Which of these 11 point defects in crystals that contain carbon has a change in volume per atom of -1.313 %, within 0.200 %? We calculate the change in volume per atom for one candidate at a time, using PBE in Quantum ESPRESSO 7.5.

From earlier calculations we already know the distance to the site's neighbours of each candidate. Here they are:

| candidate | crystal structure | defect | mean distance to neighbours (Å) |
|---|---|---|---|
| TaNbC | C2/m | P-doped, +1.5% biaxial strain in the (11-20) plane, cell of 24 atoms | 2.3445 |
| Hf4C3N | R-3m | B-doped, cell of 32 atoms | 2.3383 |
| SiC | P6_3mc | 16.7% N | 1.8805 |
| ZrHfC2 | P4/mmm | B-doped, cell of 32 atoms | 2.3809 |
| ZrHfCN | P4/mmm | Ti-doped, cell of 32 atoms | 2.2986 |
| Zr8C3N5 | Cmm2 | 6.25% Nb | 2.2880 |
| Ta3AlC2 | P6_3/mmc | 16.7% W | 2.1917 |
| TaNb2CN2 | P3m1 | Cl-doped, cell of 24 atoms | 2.3755 |
| K2CaC2O6 | R-3m | Na-doped, cell of 44 atoms | 2.9389 |
| ZrSiC2 | P3m1 | 16.7% Nb | 2.0775 |
| Zr3C2 | R3m | 25% Si | 2.8770 |

We can use a trend seen in earlier results for point defects in crystals that contain carbon. Those with a larger distance to the site's neighbours mostly have a larger change in volume per atom, which tells us where to look.

The first candidate is Zr3C2 with 25% Si, which gives 7.082 %.

To bring the value down, we go to a crystal with a smaller distance to the site's neighbours: SiC with 16.7% N, at 1.8805 Å. This gives -1.231 %.

This crystal matches the target of -1.313 %, so we are done after two runs.